We searched among 9 crystals that contain magnesium for one with a formation energy of -0.96 eV/atom, within 0.07 eV/atom, calculating the formation energy with PBEsol in Quantum ESPRESSO 7.5 for one candidate at a time.

The candidates and their mean nearest-neighbour distance, taken from earlier calculations, are summarised in the following table.

| candidate | mean nearest-neighbour distance (Å) |
|---|---|
| MgTa2O6 (P4_2/mnm) | 1.984 |
| MgZnNF (P-6m2) | 2.026 |
| MgSiAsP (I2_12_12_1) | 2.356 |
| Y2Mg3In3 (P-6m2) | 2.996 |
| MgNi2Sb (Heusler) | 2.641 |
| BaMg3O4 (Pm-3m) | 2.391 |
| MgNiPI (Pmm2) | 2.342 |
| Mg3CdAg4 (Im-3m) | 2.847 |
| Mg4HgS5 (R3m) | 2.455 |

Among crystals that contain magnesium, earlier results indicate that a larger mean nearest-neighbour distance is mostly accompanied by a higher formation energy. This relation was used to select the next candidate.

For the first candidate, BaMg3O4, we obtain a formation energy of -2.09 eV/atom.

The value falls short of the target, and we therefore selected Mg3CdAg4, whose mean nearest-neighbour distance of 2.847 Å is larger. Its calculation gives -0.22 eV/atom.

Going by a linear estimate through the last two results, the target lies at a mean nearest-neighbour distance near 2.667 Å. Among the remaining crystals, MgNi2Sb is closest with 2.641 Å, and it gives -0.24 eV/atom.

The value exceeds the target, and we therefore selected Mg4HgS5, whose mean nearest-neighbour distance of 2.455 Å is smaller. Its calculation gives -1.17 eV/atom.

The search does not yield a crystal with the desired properties. On the basis of the results already in hand and the rule that directed the choice of candidates, such a crystal would have a mean nearest-neighbour distance from 2.455 Å to 2.641 Å, but none of the untried candidates lies in this range. The nearest approach to it came from Mg4HgS5, with -1.17 eV/atom.